## Search over biaxial strain in the (001) plane for a chosen basal-plane phonon-limited resistivity at 300 K of NbGa3 (I4/mmm)

I looked for the biaxial strain in the (001) plane that gives NbGa3 (I4/mmm) a basal-plane phonon-limited resistivity at 300 K of 22.8 μΩ cm, allowing 0.2 μΩ cm either way. The calculations use PBEsol in the unnamed plane-wave code. The available runs cover -1.5, -0.75, 0, +0.75 and +1.5 % and nothing in between.

My first calculation is at 0 %. It gives 24.4 μΩ cm.

Since the result is too high and one point gives no direction, I add a run at +1.5 %. It gives 25.5 μΩ cm.

Drawing a straight line through the last two results puts the target at about −2.18 %. At −1.5 %, the nearest setting I can use, the result is 20.8 μΩ cm.

The target lies between the results at −1.5 % and 0 %, so I run −0.75 %, between them. It gives 22.9 μΩ cm.

This lies close enough to the target of 22.8 μΩ cm, and I stopped after four runs.

An interpolation between the runs puts exactly 22.8 μΩ cm at about −0.786 %.